# Finding the pressure that gives ZrTiPd2Sn2 (P-4m2) a target lattice parameter a

At what pressure does ZrTiPd2Sn2 (P-4m2) reach a lattice parameter a of 4.394 Å, within 0.003 Å? I worked it out with r2SCAN calculations in VASP. I can only run the calculations at 0, 2, 4 and 6 GPa, so the answer has to come from one of those settings.

I started at 0 GPa and got 4.436 Å. At this point the value is too high. Since pressure usually shortens the lattice parameters, I moved to 2 GPa, which gave 4.414 Å.

Fitting a straight line to the last two points puts the target near 3.8 GPa, so I ran the closest available setting, 4 GPa, and got 4.393 Å. That falls inside the tolerance, and the search took three runs in total.

For reference, this is the full list of runs, in the order they were done.

| pressure (GPa) | a (Å) |
|---|---|
| 0 | 4.436 |
| 2 | 4.414 |
| 4 | 4.393 |